**A search over the pressure for a target volume per atom of ScInO3 (R3c)**

Using VASP at the PBEsol level, I search for the pressure that brings the volume per atom of ScInO3 (R3c) to 12.010 Å³, with a tolerance of 0.040 Å³. The settings available to me were 0, 3, 6, 9 and 12 GPa, and I have no results in between.

The initial run at 0 GPa gives a value of 12.197 Å³. At this point my result was too high. It is known that pressure lowers the volume per atom, so the next setting I chose was 3 GPa, and it yielded 11.995 Å³. This matches the target of 12.010 Å³ within the tolerance, so I stopped the search after two runs.